At which strain along [1-100] under uniaxial stress would the mean nearest-neighbour distance of Zr3Al3C5 (P6_3/mmc) come to 2.1423 Å, within 0.0006 Å? We answered this with PBE runs in VASP 6.6.1. Only the settings -1.5, -1, -0.5 and 0 % were accessible to the calculations.

We started at −0.5 %, which gave 2.1462 Å. Because stretching a crystal usually moves its atoms apart, and the value so far was too high, we moved to −1 %. It gave 2.1421 Å.

This was within the tolerance, and the search ended after two runs. Interpolated between the runs, 2.1423 Å itself corresponded to about −0.976 %.